Among 13 crystals of four elements, a crystal with a net spin moment per atom of 0.306 μB, within 0.060 μB, is sought. Calculations with revPBE in FLEUR are carried out for one candidate after another. All calculations were performed on structures previously relaxed with PBE.

Earlier calculations provide the density of states near the Fermi level of every candidate. The values are shown below.

| candidate | DOS within 0.2 eV of the Fermi level (states/eV per atom) |
|---|---|
| Co3NiPdPt (Pmm2) | 1.16 |
| Ba2TaRuO6 (P4/mmm) | 0.28 |
| TiCrCN (P4/mmm) | 0.55 |
| Mn4AlGaB4 (C2/m) | 0.53 |
| Fe3NiPdPt (Pmm2) | 0.59 |
| Nb2CrWN4 (P-3m1) | 0.36 |
| Al4CoNi2Ru (R-3m) | 0.45 |
| Sr2RuSnO6 (C2/m) | 0.50 |
| Zr2VCN2 (Immm) | 0.54 |
| MnCo2RuPb2 (P-3m1) | 0.54 |
| MnCo2RuGe2 (P-3m1) | 0.44 |
| Mn3NiPdPt (Pmm2) | 0.46 |
| Ba2CaOsO6 (Fm-3m) | 0.47 |

For crystals of four elements, earlier results indicate that the density of states near the Fermi level and the net spin moment per atom mostly rise together. Candidates were therefore chosen on this basis.

1. The calculation for the first candidate, Ba2TaRuO6, yields 0.106 μB.
2. The last value lies below the target. Moving to a higher density of states near the Fermi level, Nb2CrWN4 (0.36 states/eV per atom) is calculated, and 0.145 μB is obtained.
3. The straight line through the two latest results indicates a density of states near the Fermi level of about 0.69 states/eV per atom. Among those left, Fe3NiPdPt, at 0.59 states/eV per atom, is nearest. It yields 1.659 μB.
4. A straight line through the last two results puts the target at a density of states near the Fermi level of about 0.38 states/eV per atom. Of the remaining candidates, MnCo2RuGe2 comes closest (0.44 states/eV per atom), and it gives 0.849 μB.

For the density of states near the Fermi level, the data obtained so far and the rule guiding the search place the wanted crystal between 0.36 states/eV per atom and 0.44 states/eV per atom. No untried candidate is found in this range, and the search is therefore closed without a match. Across four runs, the result nearest to 0.306 μB was recorded for Nb2CrWN4, at 0.145 μB.